This search covers 9 crystals of space group I4_1/a and looks for a minimum direct gap of 4.91 eV within 0.10 eV, using r2SCAN+SOC as implemented in the unnamed plane-wave code for one candidate after another. Earlier calculations give the volume per atom for each candidate, as listed below.

| candidate | volume per atom (Å³) |
|---|---|
| HfGeO4 | 10.322 |
| CaWS4 | 24.405 |
| BaMoO4 | 16.761 |
| SrMoO4 | 14.621 |
| MoPbO4 | 14.933 |
| AgTcO4 | 13.513 |
| SrWS4 | 26.443 |
| CaMoO4 | 12.953 |
| ZrHfO4 | 11.193 |

Among crystals of space group I4_1/a, a larger volume per atom mostly goes with a smaller minimum direct gap, according to earlier results. This tells us where to look first. The first candidate is CaMoO4. Its minimum direct gap comes out as 3.80 eV. That is too low, so next we take a crystal with a smaller volume per atom: HfGeO4, whose volume per atom is 10.322 Å³. It gives 5.14 eV. Drawing a straight line through the last two points, we expect the target near a volume per atom of 10.774 Å³. So we take ZrHfO4 (11.193 Å³) and get 4.92 eV. This is close enough to the target of 4.91 eV, and the search ends with this crystal after three runs.